We seek a crystal among 9 crystals of space group Cm with a mean nearest-neighbour distance of 2.6225 Å, within 0.0300 Å. The mean nearest-neighbour distance is computed for one candidate at a time. The calculations use LDA in VASP.

The following table shows the mean atomic mass for each candidate. These values are known in advance.

```
candidate,mean atomic mass (u)
Si2Ge2SnPb,87.89
ZrHfIn4Si2O14,45.87
Al2Ga3In3Sb8,98.85
HfW3Si5,96.71
Sc4ZrHfSi2O14,33.17
Sn2SeS3,68.76
Al4Ni8Bi3Sb,82.89
ZrSiN2O,32.66
MgZnCdO3,41.68
```

Earlier results for crystals of space group Cm show a pattern. Those with a higher mean atomic mass mostly have a larger mean nearest-neighbour distance. This guides the choice.

We start with Si2Ge2SnPb. The result is 2.4720 Å. This is too low. So a crystal with a higher mean atomic mass comes next. That is Al2Ga3In3Sb8, with a mean atomic mass of 98.85 u. It gives 2.6673 Å. Draw a straight line through the last two points. It meets the target near a mean atomic mass of 96.34 u. HfW3Si5 is closest, at 96.71 u, and yields 2.5469 Å. Result: no crystal found. According to the rule that guided the search, the mean atomic mass should fall between 96.71 u and 98.85 u. The untried candidates all lie outside this range. The nearest value came from Al2Ga3In3Sb8, with 2.6673 Å. In total, three runs were made.